Goal for Sn2Pb2Se3S (I4/mmm): find the pressure that gives a lattice parameter c of 12.063 Å, to within 0.008 Å. Runs are done in UPET at the PET-OMat-S level. Calculations are limited to 0, 0.5, 1, 1.5 and 2 GPa.

Beginning with 2 GPa, the value comes out at 12.030 Å. Pressure usually shortens the lattice parameters. With the value too low, that points to 1.5 GPa as the next setting. Result: 12.068 Å. This meets the target of 12.063 Å. Search ends. Exactly 12.063 Å lies at about 1.566 GPa by interpolation between runs.